Which of 9 crystals of space group P3m1 has a mean nearest-neighbour distance of 1.67 Å, within 0.03 Å? We calculate the mean nearest-neighbour distance for one candidate at a time with PBE in GPAW 26.7.0.

The table below lists the known mean atomic mass for every candidate.

| candidate | mean atomic mass (u) |
|---|---|
| SrSnO3 | 50.9 |
| SiC3 | 16.0 |
| Si7PbC8 | 31.2 |
| Zn5CdSe3S3 | 64.4 |
| Ca3Se2S | 51.7 |
| AlIn3N4 | 53.4 |
| MgZn2CdS4 | 49.5 |
| InCu2Ag | 87.4 |
| Mg2ZnAsP | 44.0 |

The search draws on earlier results for crystals of space group P3m1, which show that a higher mean atomic mass mostly comes with a larger mean nearest-neighbour distance.

The search begins with Zn5CdSe3S3. Its mean nearest-neighbour distance comes out at 2.42 Å. To bring the result down toward the target, we choose a lower mean atomic mass: Si7PbC8 with 31.2 u, giving 1.91 Å. Too high, so we turn to SiC3, whose mean atomic mass of 16.0 u is lower. It gives 1.66 Å. With 1.66 Å, SiC3 falls within the tolerance, and the search stops after three runs.